Screening crystals that contain oxygen by density of states near the Fermi level

Calculations with r2SCAN+rVV10 in VASP are used to find which of 8 crystals that contain oxygen has a density of states near the Fermi level of 0.67 states/eV per atom, within 0.02 states/eV per atom. They are made for one candidate at a time. A word on the structures: they were relaxed with r2SCAN+D3(BJ) before the calculations reported here. The table below gives the mean atomic mass of each candidate, which is known beforehand.

\begin{tabular}{lr}
\hline
candidate & mean atomic mass (u) \\
\hline
ZnGa2GeO6 (P-6m2) & 37.34 \\
Cu2GeSnO6 (Pmm2) & 41.44 \\
TiClO (Pmmn) & 33.11 \\
CuSnO2 (P4mm) & 53.56 \\
HfZnGa2O6 (P-6m2) & 47.93 \\
TiBrO (Pmmn) & 47.92 \\
CuO2 (I4\_1/amd) & 31.85 \\
Hg2GeSnO5 (P3m1) & 74.72 \\
\hline
\end{tabular}

For crystals that contain oxygen, previous results indicate that the mean atomic mass and the density of states near the Fermi level tend to move in opposite directions, those with a higher mean atomic mass mostly having a lower density of states near the Fermi level. We use this to pick candidates.

First we calculate HfZnGa2O6, which gives 0.10 states/eV per atom. Too low. Following the rule of thumb, we choose CuO2 (I4_1/amd), whose mean atomic mass of 31.85 u is lower, and find 0.75 states/eV per atom. A straight line through the last two results puts the target at a mean atomic mass of about 33.83 u. Of the remaining candidates, TiClO comes nearest, at 33.11 u, and it gives 0.51 states/eV per atom. The search therefore finishes without finding the crystal it was meant to find. From the values obtained and the rule behind the choice of candidates, one expects that crystal to have a mean atomic mass in the range from 31.85 u to 33.11 u. The candidates still untried all lie outside this range. The closest value seen so far is 0.75 states/eV per atom, obtained for CuO2 (I4_1/amd).